## The effective electron mass of crystals of space group R-3m that contain oxygen: a search for a set value

We search among 17 crystals of space group R-3m that contain oxygen for one with an effective electron mass of 0.22 mₑ. A difference of 0.03 mₑ is allowed. Each candidate is calculated in turn with LDA in VASP. Below is the band gap of each candidate, as found in earlier calculations.

```
candidate,band gap (eV)
K2TaNbO6,1.756
SrCdO2,1.791
Na2CdSe2O6,3.822
AlCuO2,2.156
ZrGeO4,1.793
Ba2CuBrO2,2.203
RbKGe2O3,1.082
GaAgO2,0.806
NaAlO2,5.234
NaLaO2,4.055
SrCaO2,3.140
NaTlO2,0.702
RbLaO2,3.167
KLaO2,3.579
RbKPb2O3,1.365
AlAuO2,0.765
RbKSn2O3,0.823
```

For crystals of space group R-3m that contain oxygen, earlier results link band gap and effective electron mass. Where the band gap is larger, the effective electron mass is mostly larger too. This helps us pick candidates.

First we calculate KLaO2. Its effective electron mass is 0.77 mₑ.

This is too high. So we pick a crystal with a smaller band gap: NaTlO2, with 0.702 eV. It gives 0.23 mₑ.

With this crystal the search is complete.